# Finding the pressure that gives Ba3Ti2SnO9 (P4/mmm) a target volume per atom

The goal is the pressure that brings the volume per atom of Ba3Ti2SnO9 (P4/mmm) to 12.68 Å³, within 0.04 Å³. We calculate with PBE in GPAW. Runs exist only at the following settings: 0, 4, 8 and 12 GPa.

At 0 GPa, the first calculation yields 13.57 Å³. The current value is too high, and pressure lowers the volume per atom. The search therefore continues with 4 GPa, where it finds 13.24 Å³.

Drawing a straight line through the last two results, we expect the target at about 10.8 GPa. The run at 12 GPa, the nearest option, yields 12.69 Å³. With this result inside the tolerance, the search is complete.